Out of 10 crystals of space group I4/mcm, we want the one with a band gap of 4.5 eV, within 0.3 eV. Candidates are calculated in turn with r2SCAN, using VASP 6.6.1. The crystal structures were relaxed beforehand with PBEsol, a different method from the one used here.

For all candidates the mean atomic mass is known in advance:

| candidate | mean atomic mass (u) |
|---|---|
| SrZrO3 | 45 |
| BaSnO3 | 61 |
| W5SiB2 | 121 |
| Mo5SiB2 | 66 |
| Ta2Si | 130 |
| AlInO3 | 38 |
| Zr2Ga | 84 |
| LiHF2 | 11 |
| KHF2 | 20 |
| NaHF2 | 15 |

In earlier results for crystals of space group I4/mcm, the band gap was mostly smaller where the mean atomic mass was higher. This tells us which candidate to try next.

The first candidate is Ta2Si, and its band gap comes out as 0.0 eV.

Too low. We move to a lower mean atomic mass and take Zr2Ga, with 84 u, which gives 0.0 eV.

Too low, which points to a lower mean atomic mass. SrZrO3, at 45 u, gives 4.3 eV.

So this crystal is the one we were looking for.